Aim of this series: pick out, from 13 crystals that contain potassium, a crystal with a volume per atom of 26.411 Å³ within 0.600 Å³, calculating one candidate at a time with PBE in GPAW. Known beforehand, the mean atomic mass of each candidate is listed below.

\begin{tabular}{lrr}
\hline
candidate & structure & mean atomic mass (u) \\
\hline
KTlF4 & I4/mcm & 53.2 \\
RbKCa2F6 & Fm-3m & 31.9 \\
K4SeS & P4/mmm & 44.6 \\
K2NaScF6 & Fm-3m & 26.0 \\
KV2SbO8 & R-3 & 32.6 \\
K2PdCl6 & Fm-3m & 44.1 \\
K2HgO2 & I4/mmm & 62.2 \\
K2Na3Ag3Se4 & Cm & 65.6 \\
KLaBrCl3 & R3m & 60.7 \\
KNaPdH4 & I-4m2 & 24.6 \\
KYPt2Sb2 & Pmm2 & 126.9 \\
KTiSeO & Pmm2 & 45.5 \\
KSbS2 & R-3m & 56.2 \\
\hline
\end{tabular}

Earlier results for crystals that contain potassium showed that those with a higher mean atomic mass mostly had a larger volume per atom. This guided the choice of candidates. Run 1 was on RbKCa2F6. The volume per atom came to 18.200 Å³. Since the value was too low, the next candidate needed a higher mean atomic mass. K2Na3Ag3Se4, at 65.6 u, was run and gave 28.950 Å³. A straight line through the last two results put the target at a mean atomic mass of about 57.6 u. Of those left, KSbS2 came nearest (56.2 u) and gave 26.534 Å³. Its result lay within the tolerance, so this was the crystal looked for. The search ended after three runs.